Finding the biaxial strain in the (0001) plane that gives Hf3P2S3 (P-62m) the wanted volume per atom

So here's the problem: for Hf3P2S3 (P-62m), what biaxial strain in the (0001) plane gives a volume per atom of 18.3 Å³, to within 0.1 Å³? We'll work it out with PET-MAD-S 1.6 calculations in UPET. Runs exist for -4.5, -3, -1.5 and 0 %. Those are the only settings we can pick from.

The first run, at -4.5 %, gives 17.9 Å³.

The current value is too low. It is known that stretching a crystal usually gives it more volume. Following that, the next setting is -1.5 %, with a result of 18.9 Å³.

If we draw a straight line through the last two runs, it reaches the target at about -3.3 %. The nearest setting we can use is -3 %, and that gives 18.4 Å³.

So the result falls within the tolerance, and the search is finished after three runs.

The runs from the steps above are collected in the table below, in order.

```
strain (%)	volume per atom (Å³)
-4.5	17.9
-1.5	18.9
-3	18.4
```